Solution: choosing the share of Pt replaced by Cu that gives CoPtO2 (R-3m) its wanted volume per atom

Sought is the share of Pt replaced by Cu that brings the volume per atom of CoPtO2 (R-3m) to 9.805 Å³, to within 0.020 Å³, as calculated with PBEsol in VASP 6.6.1. Only the following settings are available: 0, 25, 50, 75 and 100 %.

Run one is made at 25 % and gives 9.970 Å³. Since the value is too high and a single run gives no direction, a second run follows at 50 %, with 9.864 Å³. From the last two runs, a linear estimate gives about 64 %. Of the settings available, 75 % is nearest: 9.764 Å³. The target of 9.805 Å³ lies between the results for 50 % and 75 %, which are neighbouring settings, but neither result is within the tolerance. The closest is 75 %, with 9.764 Å³. A straight line between the two results reaches the target at about 65 %.